At which biaxial strain in the (100) plane does the effective hole mass of GaAlN2 (Pmn2_1) equal 0.578 mₑ, within 0.004 mₑ? PBEsol calculations in Quantum ESPRESSO are used to answer this. Runs are available at -3, -1.5, 0, +1.5 and +3 % and at no intermediate or further settings.

A first run at -3 % results in 0.634 mₑ. The first run used a setting at one end of the available range, and the result was too high. Only settings on one side are therefore left, and 0 % was run next. It gave 0.617 mₑ. The direction was right, but a larger step is needed. At +1.5 %, the result is 0.578 mₑ. This is within the tolerance, so the search ends after three runs.